We determine the biaxial strain in the (0001) plane for which the strain normal to the plane of SiO2 (P6_222) comes to 1.336 %, within 0.300 %, by a sequence of calculations with PET-OMAD-S in UPET. At settings other than -2.4, -1.2, +1.2 and +2.4 %, no runs could be done.

At +1.2 %, the first calculation yields -1.433 %. The current result is too low, and a crystal that is stretched in a plane usually gets thinner across it. This fixes the side on which the next setting is chosen. At -2.4 % the calculation gives 2.784 %. By a linear estimate based on the last two runs, the target lies at about -1.2 %. The next run is therefore at -1.2 %, with the result 1.411 %. The deviation from the target is now within the tolerance, and the search is concluded.